From 11 crystals that contain niobium, a crystal is to be identified whose formation energy is -0.699 eV/atom, within 0.060 eV/atom. The formation energy is obtained one candidate at a time from r2SCAN calculations in the unnamed plane-wave code. The values of mean nearest-neighbour distance from earlier calculations are collected in the following table.

| candidate | structure | mean nearest-neighbour distance (Å) |
|---|---|---|
| TaNb3 | P4/mmm | 2.86 |
| Nb2MoCN2 | P3m1 | 2.16 |
| Ta3NbC4 | Cmmm | 2.22 |
| Ta5Nb | P2/m | 2.85 |
| HfNbVN3 | I4mm | 2.11 |
| Nb5Mo3 | P4/mmm | 2.77 |
| TaNbW2 | Cmm2 | 2.74 |
| HfNbN | P3m1 | 2.22 |
| HfTa2NbN4 | Pmm2 | 2.22 |
| NbMo3 | Cmmm | 2.72 |
| Ta2NbO6 | P-3m1 | 2.09 |

The choice is guided by earlier results for crystals that contain niobium: where the mean nearest-neighbour distance is larger, the formation energy is mostly higher as well.

The first candidate is Ta2NbO6, whose formation energy comes out as -2.560 eV/atom.

The result lies below the target. The next choice is therefore Ta5Nb, whose mean nearest-neighbour distance of 2.85 Å is larger. Its result is 0.002 eV/atom.

The last two results suggest, by a linear estimate, a mean nearest-neighbour distance of about 2.64 Å. NbMo3 is closest among those left, at 2.72 Å. It yields -0.060 eV/atom.

The value is too high. Taking Ta3NbC4 next, whose mean nearest-neighbour distance is 2.22 Å and thus smaller, gives -0.729 eV/atom.

This crystal is therefore the one sought, and the search ends.